Matching a target maximum zone-centre phonon frequency without LO shift within crystals of three elements

Which of 12 crystals of three elements reaches a maximum zone-centre phonon frequency without LO shift of 344.19 cm⁻¹? A deviation of up to 20.00 cm⁻¹ is accepted. The candidates are calculated one after the other, using PET-OMat-S in UPET.

The following table gives the mean nearest-neighbour distance of the candidates. These values come from earlier calculations.

| candidate | mean nearest-neighbour distance (Å) |
|---|---|
| V2SiN (P4/mmm) | 2.27 |
| Ca2CoO3 (Immm) | 2.04 |
| ZrSn3S8 (R-3m) | 2.60 |
| NbMoSi4 (Cmmm) | 2.66 |
| Fe2TeC (Pmc2_1) | 2.02 |
| Sr3Te2Se (P-6m2) | 3.29 |
| Al3Ni4Cu (P4/mmm) | 2.48 |
| Co3Ir4Ru (P2) | 2.62 |
| NbVO4 (P-42_1m) | 1.99 |
| Ti3TaO8 (Cmmm) | 1.99 |
| Co6MoSi6 (P6/mmm) | 2.36 |
| CsLaCl4 (R-3m) | 2.97 |

Among crystals of three elements, a larger mean nearest-neighbour distance mostly goes with a lower maximum zone-centre phonon frequency without LO shift. Earlier results show this. The search uses it as a guide.

1. The search starts with Fe2TeC. The calculated maximum zone-centre phonon frequency without LO shift is 584.63 cm⁻¹.
2. The value lies above the target. So the next candidate should have a larger mean nearest-neighbour distance. Al3Ni4Cu is chosen, at 2.48 Å. Its result is 391.10 cm⁻¹.
3. The target should lie near a mean nearest-neighbour distance of 2.59 Å, by a straight line through the last two results. ZrSn3S8 has 2.60 Å, the nearest value left. The calculation gives 310.75 cm⁻¹.

Outcome: no crystal found. Range expected for the mean nearest-neighbour distance: 2.48 Å to 2.60 Å. This range follows from the results so far and the search rule. No untried candidate lies within it. Closest result: 310.75 cm⁻¹, obtained for ZrSn3S8. Runs made in total: three runs.